Finding a crystal with a set shear modulus among crystals that contain hafnium

Which of 12 crystals that contain hafnium had a shear modulus of 93.76 GPa, within 5.00 GPa? We calculated one candidate after another with PET-OMat-S in UPET 0.3.1.

Earlier calculations had given the formation energy for every candidate, as listed below.

| candidate | structure | formation energy (eV/atom) |
|---|---|---|
| HfSnS4 | Imma | −0.928 |
| ZrHf2CN2 | Imm2 | −1.583 |
| HfTiCr2N4 | P2/m | −1.122 |
| HfNbCrN3 | P3m1 | −1.074 |
| ZrHfZn6 | I4mm | −0.184 |
| HfSi4GeN8 | I-4 | −0.911 |
| Zr2Hf2N3 | R3m | −1.566 |
| ZrHfVN3 | P3m1 | −1.524 |
| Hf4Ti3C3N4 | I4mm | −1.427 |
| Zr2HfN3 | I4/mmm | −1.818 |
| Hf4Al2CN | P-3m1 | −0.916 |
| HfTi3CN3 | Amm2 | −1.578 |

Earlier results for crystals that contain hafnium showed that those with a higher formation energy mostly had a lower shear modulus, and this guided the choice.

1. First, HfTi3CN3 was calculated and gave 160.71 GPa.
2. To bring the value down, we picked HfSi4GeN8, with a higher formation energy of −0.911 eV/atom, and obtained 88.48 GPa.
3. A straight line through the last two results put the target at a formation energy of about −0.960 eV/atom. Of those left, HfSnS4 came nearest, at −0.928 eV/atom, and gave 24.40 GPa.
4. The result for HfSnS4 moved away from the target, against the rule of thumb, so the formation energy was not all that counted. The search went on. To bring the value up, we picked Zr2Hf2N3, with a lower formation energy of −1.566 eV/atom, and obtained 94.84 GPa.

That matched the target of 93.76 GPa, so the search stopped after four runs.